I search 15 crystals that contain titanium for a formation energy of −0.507 eV/atom, within 0.100 eV/atom. Each candidate gets its own AM05 calculation in SIESTA 5.4.2.

Here is the mean nearest-neighbour distance for each candidate, as known from earlier calculations.

| candidate | structure | mean nearest-neighbour distance (Å) |
|---|---|---|
| TiWN | Cm | 2.0657 |
| ZrTiNbN3 | P3m1 | 2.1730 |
| CaTi2PbO6 | P4/mmm | 2.0948 |
| Sr2TiNbO6 | I4/m | 2.1203 |
| TiNbCu6 | Pmm2 | 2.5048 |
| NaLiTi4O8 | F-43m | 2.0095 |
| TiGeO4 | I-4m2 | 1.9210 |
| TiNbSi2Ge2 | F222 | 2.5854 |
| ScTiBi2O6 | Amm2 | 1.9992 |
| BaTi2PbO6 | P4/mmm | 2.1365 |
| BaTi2PbO6 | Amm2 | 2.0401 |
| TiNi8Si6Ge | R3 | 2.3441 |
| TiCdCu2Te4 | I-42m | 2.6250 |
| ZrHfTi2N4 | P2/m | 2.1644 |
| Ti4SN4O | Cm | 1.9110 |

I let earlier results for crystals that contain titanium guide the choice. In those, the formation energy is mostly higher where the mean nearest-neighbour distance is larger.

My first calculation is for Sr2TiNbO6 and gives −3.164 eV/atom. That is too low, so I take a crystal with a larger mean nearest-neighbour distance next: TiCdCu2Te4, whose mean nearest-neighbour distance is 2.6250 Å. It gives −0.149 eV/atom. A linear estimate places the target at a mean nearest-neighbour distance near 2.5651 Å. Among the remaining crystals, TiNbSi2Ge2 with 2.5854 Å is closest. It gives −0.564 eV/atom. This lies within the tolerance, so the search ends with this crystal after three runs.